# A screen of crystals that contain cobalt for a given volume per atom

The question here is which of the 12 crystals that contain cobalt comes to a volume per atom of 11.76 Å³, to within 0.30 Å³. Calculations are done one candidate at a time, with PBEsol in SIESTA. Known values of mean atomic mass for all candidates:

| candidate | mean atomic mass (u) |
|---|---|
| CoSbS3 (P4mm) | 55.4 |
| CoNiSi (Pnma) | 48.6 |
| TaCo3 (Cu3Au type) | 89.4 |
| CoGe (Pnma) | 65.8 |
| CoNi3Ag2Sn2 (Pm) | 86.0 |
| Fe4Co5Ni (Cmmm) | 57.7 |
| CoCu (C2/m) | 61.2 |
| Mn5Co4Pt (P4/mmm) | 70.6 |
| Li2CoNiO4 (C2/m) | 24.4 |
| ScCoSn (Fmmm) | 74.2 |
| CoNiMo (P3m1) | 71.2 |
| MnCo (WC type) | 56.9 |

Earlier results for crystals that contain cobalt show that those with a higher mean atomic mass mostly have a larger volume per atom, and this guided the choice of candidates.

1. First candidate: MnCo, 10.06 Å³.
2. Too low. Moving to a higher mean atomic mass, the search takes Mn5Co4Pt, at 70.6 u, which returns 11.83 Å³.

At 11.83 Å³, Mn5Co4Pt is close enough to 11.76 Å³, which concludes the search after two runs.